For ZrAl3 (I4/mmm), I searched for the biaxial strain in the (001) plane that brings the strain normal to the plane to -0.92 % ± 0.09 %. All runs used PBEsol in the unnamed plane-wave code. Calculations can be carried out at -2, -1, +1 and +2 % and at no other setting.

I started at -1 % and obtained 0.43 %. At this point the result is too high. I know that a crystal that is stretched in a plane usually gets thinner across it, so the next setting to try is +1 %. It gave -0.44 %.

The linear estimate from the two latest runs is +2.1 %. Taking the nearest setting, +2 %, I obtained -0.90 %. The result lies within the tolerance of the target, so no further runs are needed.

The following table gives each run I performed, in the order in which it was done.

| strain (%) | normal strain (%) |
|---|---|
| -1 | 0.43 |
| 1 | -0.44 |
| 2 | -0.90 |